Calculations with PBE, performed in VASP for one candidate at a time, are used to find which of 10 crystals of four elements has an electronic permittivity of 6.258 to within 0.100.

The band gap of each candidate is known from earlier calculations and is listed below.

| candidate | structure | band gap (eV) |
|---|---|---|
| ScTaSn2O6 | Pmm2 | 1.65 |
| CsRbLi4I6 | C2/m | 3.62 |
| KLaTi2O6 | I-42m | 1.91 |
| YTaSi2O8 | I-4m2 | 3.34 |
| Sc2GaInN4 | P-42m | 1.52 |
| Ba2TaBiO6 | Pmm2 | 2.07 |
| Mg2ZrTiO6 | Amm2 | 3.05 |
| Na2LiAlF6 | Fm-3m | 6.57 |
| HfTiGe2O6 | Pmm2 | 1.64 |
| Mg2Zn2TeSe3 | Fmm2 | 1.53 |

Since earlier results for crystals of four elements show a lower electronic permittivity mostly where the band gap is larger, the candidates are chosen with this in view. HfTiGe2O6 is calculated first. Its electronic permittivity is 5.838. Since the result is too low, the search moves to a smaller band gap. The candidate Sc2GaInN4, whose band gap is 1.52 eV, gives 6.792. The value is above the target. A larger band gap is therefore sought, and Mg2Zn2TeSe3 (1.53 eV) is calculated next, giving 6.217. This crystal therefore meets the target of 6.258, and the search concludes after three runs.